At which pressure does the density of Sn (I4_1/amd) come to 7.32 g/cm³, within 0.02 g/cm³? We run PBEsol calculations in VASP to find out. We restrict the search to 0, 1, 2 and 3 GPa, since the setup allows runs at these settings only.

We start at 3 GPa and get 7.69 g/cm³. The result so far is too high. Since pressure raises the density, the search moves to 1 GPa, which gives 7.46 g/cm³.

A linear estimate from the last two runs puts the target near -0.2 GPa. We run the nearest available setting, 0 GPa, and get 7.33 g/cm³. The search ends here: 0 GPa gives 7.33 g/cm³, which meets the target.